**Finding a Fermi velocity match among crystals that contain silicon**

This search looks for a crystal among 10 crystals that contain silicon whose Fermi velocity comes to 4.7 ×10⁵ m/s, to within 0.1 ×10⁵ m/s. Each is calculated in turn with PBE+SOC in FLEUR MaX-R8.1. Geometry came from a prior PBEsol relaxation. Available beforehand: mean atomic mass for every candidate.

| candidate | structure | mean atomic mass (u) |
|---|---|---|
| MgSi2 | CdI2 type | 26.82 |
| LiSi2 | CdI2 type | 21.04 |
| ZrHfSiC | P4/mmm | 77.45 |
| RuSi2 | fluorite | 52.41 |
| TiPtSi2 | Pmmm | 74.78 |
| SrSi2 | CdI2 type | 47.93 |
| NiSi2 | fluorite | 38.29 |
| BaSi2 | CdI2 type | 64.50 |
| TaPtSi2 | P4/mmm | 108.05 |
| CoSi2 | fluorite | 38.37 |

Earlier results on crystals that contain silicon show a trend: where mean atomic mass is higher, Fermi velocity is mostly lower. Candidates are chosen with this in mind. First candidate: SrSi2. Fermi velocity: 6.2 ×10⁵ m/s. The result is above target, so ZrHfSiC, with a higher mean atomic mass of 77.45 u, is next. It gives 4.1 ×10⁵ m/s. Straight-line estimate for mean atomic mass: 69.02 u. Of the remaining crystals, BaSi2 (64.50 u) comes closest. Result 5.7 ×10⁵ m/s. A straight line through the last two results puts the target at a mean atomic mass of about 72.59 u. Closest remaining: TiPtSi2 (74.78 u), giving 4.3 ×10⁵ m/s. After four runs, the search stops here. The trend in the results and the search rule place the wanted mean atomic mass between 64.50 u and 74.78 u, and no untried crystal has a value there. The nearest was TiPtSi2's, at 4.3 ×10⁵ m/s.